We want to find, among 11 crystals that contain aluminium, one with a mean nearest-neighbour distance of 2.428 Å give or take 0.002 Å. Each candidate is calculated in turn using tblite with GFN1-xTB. We already have the mean atomic mass of all candidates. Here it is:

\begin{tabular}{lrr}
\hline
candidate & structure & mean atomic mass (u) \\
\hline
AlGaIn2As4 & R3m & 78 \\
Al5GaAs3P3 & Cm & 44 \\
Al3Ga4InAs8 & R3m & 67 \\
Al4Ga3As5P2 & Cm & 54 \\
Al3As2P & Cc & 44 \\
Al2Ga2As3P & P-4m2 & 56 \\
Al3GaP4 & P-43m & 34 \\
Al2Ga2SbAsP2 & C2 & 57 \\
Al7Ga2InP10 & Pm & 38 \\
AlGa2As2P & P3m1 & 58 \\
Al3Ga2As4P & I-4m2 & 55 \\
\hline
\end{tabular}

Among crystals that contain aluminium, a higher mean atomic mass has mostly gone with a larger mean nearest-neighbour distance in earlier results, and the search uses this to choose candidates. To begin, we calculate Al3Ga4InAs8 and obtain 2.443 Å. Too high, so we pick a candidate with a lower mean atomic mass. AlGa2As2P has 58 u and gives 2.427 Å. This crystal meets the target within the tolerance. The search took two runs in total.